Screening films that contain strontium for a target surface energy

The goal is a surface energy of 0.760 J/m², to within 0.020 J/m², among 16 films that contain strontium. Candidates are calculated one after another with PBE in the unnamed code.

Table: mean nearest-neighbour distance of each candidate, from earlier calculations.

| candidate | crystal structure | film | mean nearest-neighbour distance (Å) |
|---|---|---|---|
| SrRuO3(001) | Pnma | 11.2 Å | 2.064 |
| Sr2NiWO6(100) | I4/m | 11.2 Å | 2.004 |
| SrMgO2(001) | Pnma | 5.7 Å | 2.026 |
| SrEuO2(110) | P4/mmm | 7.7 Å | 2.501 |
| Sr2TiSnO6(100) | I4/m | 8.5 Å | 2.053 |
| Sr2HfSnO6(100) | I4/m | 11.5 Å | 2.136 |
| SrAg2Hg(001) | Cmcm | 3.8 Å | 2.960 |
| SrF2(311) | fluorite | 5.3 Å | 2.315 |
| SrTiO3(100) | I4/mcm | 8.3 Å | 2.010 |
| SrCa5(100) | C2/m | 6.5 Å | 3.786 |
| Sr2HfRuO6(100) | I4/m | 8.5 Å | 2.074 |
| SrAl2GaSi(11-20) | P-3m1 | 8.4 Å | 2.664 |
| Sr2ZrSnO6(100) | P4/mbm | 11.6 Å | 2.134 |
| Sr2Cu6P5(101) | I4/mmm | 8.1 Å | 2.438 |
| Sr3Hg2(100) | P4/mbm | 9.1 Å | 3.333 |
| BaSrO2(11-20) | R-3m | 9.6 Å | 2.512 |

Among films that contain strontium, a larger mean nearest-neighbour distance has mostly gone with a lower surface energy in earlier results, and the search uses this.

1. First run: SrMgO2(001), giving 0.913 J/m².
2. Above the target. Next is Sr2Cu6P5(101), whose mean nearest-neighbour distance is larger at 2.438 Å, with a result of 0.754 J/m².

This crystal matches the target value 0.760 J/m², so the search stops after two runs.